## Searching among crystals of space group Cmmm for a chosen Debye temperature

The task is to pick out, from 13 crystals of space group Cmmm, one that has a Debye temperature of 428 K within 20 K. We calculate the Debye temperature for a single candidate at a time with PET-OMAD-S, run in UPET 0.3.1. We can draw on earlier calculations here, since they give the mean nearest-neighbour distance of every candidate. The table that follows summarizes them.

\begin{tabular}{lr}
\hline
candidate & mean nearest-neighbour distance (Å) \\
\hline
WMoSi2Ge2 & 2.6264 \\
TiSi3O8 & 1.7925 \\
Al4RuMo & 2.6233 \\
Y2Sc4AlGaN8 & 2.1526 \\
TiAl3 & 2.7269 \\
TaWO4 & 1.9864 \\
W2MoS6O3 & 2.1161 \\
Al6CuRu5 & 2.5446 \\
ZrHf2NbN4 & 2.2363 \\
Al3Ag & 2.8417 \\
NbMo & 2.7556 \\
SrZn4Cu & 2.6461 \\
TiMoS4 & 2.3551 \\
\hline
\end{tabular}

We can let earlier results guide the search. Among crystals of space group Cmmm, those with a larger mean nearest-neighbour distance have mostly shown a lower Debye temperature.

A first calculation for NbMo gives 327 K.

To bring the value up toward the target, we pick a crystal with a smaller mean nearest-neighbour distance, namely Al4RuMo with 2.6233 Å. It yields 429 K.

So this is the crystal we were looking for, with a result close enough to 428 K. The search took two runs.